**Search for the pressure that gives ZnTe (P6_422) a target density**

Target: a density of 6.951 g/cm³ for ZnTe (P6_422), within 0.040 g/cm³, reached by adjusting the pressure. Each run is a PBEsol calculation in VASP. Runs are restricted to the settings 0, 2, 4, 6 and 8 GPa.

At 0 GPa, the first result is 6.371 g/cm³.

The value so far is too low. Since pressure raises the density, 2 GPa was run next. It gave 6.585 g/cm³.

The last two runs, joined by a straight line, point to about 5.4 GPa. At 6 GPa, the nearest available, 6.955 g/cm³ is obtained.

At 6 GPa the result, 6.955 g/cm³, meets the target. The search stops here.